Goal: find the strain along [0001] under uniaxial stress at which BaTiO3 (R3m) has a minimum direct gap of 2.257 eV, within 0.030 eV. We use revPBE calculations in SIESTA. The structures used here come from an earlier relaxation with PBEsol. The data set covers -3, -1.5, 0, +1.5 and +3 % and no other settings.

At 0 %, the first run gives 2.601 eV.

This is above the target, and the direction is not yet known. The next run is at -1.5 % and gives 2.452 eV.

The last two runs give a linear estimate of about -3.5 %. The next run is at -3 %, the nearest available setting. It gives 2.260 eV.

This matches the target of 2.257 eV within the tolerance. The search stops after three runs.